Here the task was to find, among 16 crystals of space group Pm-3n, a crystal with a density of 4.7 g/cm³ (tolerance 0.5 g/cm³). We worked through them one by one with RPBE calculations in VASP 6.6.1. This was the mean atomic mass we already knew for each candidate:

| candidate | mean atomic mass (u) |
|---|---|
| Pt | 195 |
| Pd | 106 |
| Ga | 70 |
| Sn | 119 |
| Mn | 55 |
| In | 115 |
| Sr | 88 |
| Ta3Sb | 166 |
| C | 12 |
| Na | 23 |
| V | 51 |
| Se | 79 |
| Ti | 48 |
| Mg | 24 |
| Ru | 101 |
| Ge | 73 |

Earlier results for crystals of space group Pm-3n showed that those with a higher mean atomic mass mostly had a higher density. We used that to guide the choice.

We started with Ta3Sb, which gave 14.6 g/cm³.

That was too high, so the next crystal had a lower mean atomic mass. It was Ga, with 70 u, and it gave 5.8 g/cm³.

Going by a straight line through the two latest results, we wanted a mean atomic mass near 58 u. That pointed to Mn, with 55 u, which gave 8.3 g/cm³.

Against the rule, Mn ended up further from the target, a reminder that mean atomic mass was not everything. We carried on. With the result above the target, we chose Na, which had a lower mean atomic mass at 23 u, and got 1.0 g/cm³.

From the last two results, a straight line gave about 39 u as the mean atomic mass to aim for. Among the remaining crystals Ti was closest, at 48 u, and it gave 4.4 g/cm³.

That result met the target, and we were done after five runs.